The aim is to determine the biaxial strain in the (010) plane for which Sr2ScNbO6 (Amm2) attains a volume per atom of 13.701 Å³, within a tolerance of 0.060 Å³. The calculations are carried out in MACE with MACE-MPA-0. Calculations are available only at the following settings: -3, -1.5, 0, +1.5 and +3 %.

The initial setting is 0 %, and the corresponding result is 13.952 Å³. So far the result is too high. It is known that stretching a crystal usually gives it more volume. The search therefore moves to -1.5 %, which yields 13.682 Å³.

This is close enough to the target of 13.701 Å³ to satisfy the tolerance. The search therefore ends, having required two runs. By interpolation between the results, the setting for exactly 13.701 Å³ is estimated at about -1.39 %.